The aim here is to find the biaxial strain in the (001) plane at which the volume per atom of Zn5SeS4 (I-4m2) reaches 20.04 Å³, within 0.04 Å³. The calculations use r2SCAN in VASP 6.6.1. Calculations were possible only at -2.4, -1.2, 0, +1.2 and +2.4 %.

The first run, at −2.4 %, gives 19.74 Å³. The value so far is too low. Since stretching a crystal usually gives it more volume, the next setting should lie on the side that corrects this, so we try 0 %, which gives 20.15 Å³. A straight line through the last two runs reaches the target at about −0.6 %. The nearest available setting is −1.2 %, which gives 19.95 Å³. Between the neighbouring settings −1.2 % and 0 %, the result passes from one side of 20.04 Å³ to the other, yet neither value is within the tolerance. We therefore keep −1.2 %, which gives 19.95 Å³. A straight line through the two results suggests that the target would be met at about −0.7 %.

Below is the full list of runs from this part of the work, in chronological order.

```
strain (%)  volume per atom (Å³)
−2.4                       19.74
0                          20.15
−1.2                       19.95
```